## Finding the pressure that gives AlGa2N3 (P3m1) a chosen minimum direct gap

The minimum direct gap of AlGa2N3 (P3m1) is to be brought to 2.29 eV, within 0.02 eV, by choosing the pressure. PBE+D3 calculations in CP2K are used. The calculations used structures relaxed beforehand with PBE. Runs can be made at 0, 3, 6 and 12 GPa only.

The first run, at 0 GPa, gives 2.19 eV. A result that is too low at an extreme setting leaves settings on one side only. The search therefore continued with 6 GPa. This run gave 2.39 eV. The last two runs define a straight line. It meets the target at about 3.0 GPa. The next run is at 3 GPa, the nearest setting. The result is 2.29 eV. The result lies within the tolerance. No further runs were needed.